Among 11 point defects in crystals that contain copper, we searched for one with a substitution energy of 1.278 eV to within 0.100 eV. Each candidate was calculated in turn with PBE as implemented in VASP 6.6.1.

The following table reports, for each candidate, the change in volume per atom obtained in earlier calculations.

```
candidate,crystal structure,defect,change in volume (%)
Cu2ZnSnS4,I-4,"In-doped, cell of 32 atoms",-0.1
GaCuSe2,I-42d,"Sn-doped, cell of 32 atoms",2.4
VCu3S4,P-43m,"Sn-doped, cell of 32 atoms",3.1
InCuO2,P6_3/mmc,"Pb-doped, cell of 32 atoms",2.6
Ga2CuAgSe4,I-4,"Zn-doped, cell of 32 atoms",0.4
ScGaCu2O4,P-3m1,"Ti-doped, cell of 32 atoms",1.0
Cu6As2P3Br3,R3,"Si-doped, cell of 28 atoms",0.7
InTlCu2Se4,I-4,"Zn-doped, cell of 32 atoms",1.5
CuAgAs2Te2,Pmn2_1,"Se-doped, cell of 24 atoms",-1.5
Be2Cu,cubic Laves,"Ni-doped, cell of 24 atoms",-0.9
Ni2CuSn,Amm2,"Ge-doped, cell of 32 atoms",-1.4
```

For point defects in crystals that contain copper, earlier results indicate that the substitution energy is mostly higher where the change in volume per atom is larger. The choice of candidates follows this trend. For the first candidate, Zn-doped InTlCu2Se4, the substitution energy came out as -0.604 eV. Since the value was below the target, we chose a crystal with a larger change in volume per atom. The choice was Sn-doped VCu3S4, at 3.1 %, which gave 4.447 eV. From the last two results, a linear estimate puts the target at a change in volume per atom of roughly 2.1 %. Among those left, Sn-doped GaCuSe2 is nearest with 2.4 %. It yielded 1.226 eV. It is therefore the crystal that was looked for. The search required three runs.